**Finding the biaxial strain in the (010) plane that gives a target density for BaMgMnO3 (Imm2)**

For BaMgMnO3 (Imm2), I searched for the biaxial strain in the (010) plane that gives a density of 5.38 g/cm³ within 0.01 g/cm³, using rigid-ion Morse in LAMMPS. The setting can only take the values -3, -2, -1 and 0 %.

Starting at 0 % gives 5.25 g/cm³.

The value so far is too low. Since stretching a crystal usually lowers its density, the next setting to try is −1 %, which gives 5.31 g/cm³.

From a linear estimate the target lies at about −2.2 %, so next is −2 %, the closest available. It gives 5.38 g/cm³.

This meets the target within the tolerance. Total: three runs.